### Selection among crystals that contain magnesium by bulk modulus

This search looks for a crystal with a bulk modulus of 25 GPa, within 3 GPa, among 9 crystals that contain magnesium. Each candidate is calculated separately with MACE-MPA-0 as implemented in MACE 0.3.16. The candidates and their formation energy, known from earlier calculations, are as follows.

```
candidate     structure  formation energy (eV/atom)
MgCd2HgS4            P1                       -0.71
MgSc2In2CdO8         Pm                       -2.39
Mg5ZnS6            Cmmm                       -1.27
MgZn2HgSe4         Pmm2                       -0.71
MgHg4S5             R3m                       -0.39
Li4Mg3Hg          Im-3m                       -0.15
Mg3HgTe2S2         P3m1                       -0.88
MgZn5Se6             R3                       -0.81
MgZnGa2In2O8         Pm                       -1.98
```

Earlier results for crystals that contain magnesium show that those with a higher formation energy mostly have a lower bulk modulus. This guides the choice of candidates.

Starting with MgZnGa2In2O8, the calculated bulk modulus is 147 GPa.

With the value too high, the next choice is Li4Mg3Hg, whose formation energy of -0.15 eV/atom is higher. The calculation gives 24 GPa.

The result agrees with the target of 25 GPa within the tolerance, and this crystal is therefore the one that was sought.